This section searches for the pressure at which Ca2LiLaTi4O12 (I4/mmm) has a mean nearest-neighbour distance of 2.087 Å, within 0.002 Å. The runs use PET-OMat-S in UPET. The data set covers 0, 4, 8 and 16 GPa and no intermediate settings.

The search opens with a run at 16 GPa, which gives 2.051 Å. It is known that pressure usually brings the atoms closer together. With the current value too low, the next setting is 8 GPa, and it gives 2.074 Å. The last two runs, joined by a straight line, point to about 3.5 GPa. The nearest setting available is 4 GPa, and it gives 2.086 Å. This is within the tolerance, so the search ends here.